### Control of volume per atom in SiO2 (Pccn) by biaxial strain in the (100) plane

Using non-SCC DFTB in DFTB+ 25.1, runs at several settings of the biaxial strain in the (100) plane are made until the volume per atom of SiO2 (Pccn) lies within 0.010 Å³ of 13.241 Å³. Calculations are available only at -0.8, 0, +0.8 and +1.6 %.

The first run, at 0 %, gives 13.050 Å³. It is known that stretching a crystal usually gives it more volume. With the value so far too low, the search moves to +1.6 %, which yields 13.247 Å³. This meets the target: +1.6 %, with 13.247 Å³.